**Selecting from crystals of four elements by minimum direct gap**

Among 10 crystals of four elements, we seek one whose minimum direct gap is 2.77 eV, to within 0.10 eV. Runs in VASP with MS2 give the minimum direct gap candidate by candidate. All structures were relaxed with PBEsol before these calculations. The following list shows the mean atomic mass, known for all candidates.

| candidate | structure | mean atomic mass (u) |
|---|---|---|
| La2AlBiO6 | I4/m | 60.98 |
| Mg4SbNCl2 | I-4m2 | 37.99 |
| AlGaInP3 | P3m1 | 50.74 |
| Al3GaB2N6 | P1 | 21.36 |
| La2ZrFeS6 | Fm-3m | 61.72 |
| Ca2ZnCl2O2 | I4/mmm | 35.49 |
| Li2TaNbO6 | R3 | 38.37 |
| ZnCd2SeS2 | I-4m2 | 72.22 |
| Ca4SbAsO | I4mm | 53.28 |
| Sc2AlBiO6 | R3 | 42.19 |

The choice follows a trend seen in earlier results for crystals of four elements. Those with a higher mean atomic mass mostly have a smaller minimum direct gap.

The first calculation treats Ca2ZnCl2O2 and yields 3.52 eV. The result exceeds the target. We move to a higher mean atomic mass and pick Sc2AlBiO6 (42.19 u), which gives 2.83 eV. The result matches the target of 2.77 eV within the tolerance. This is the crystal the search looks for.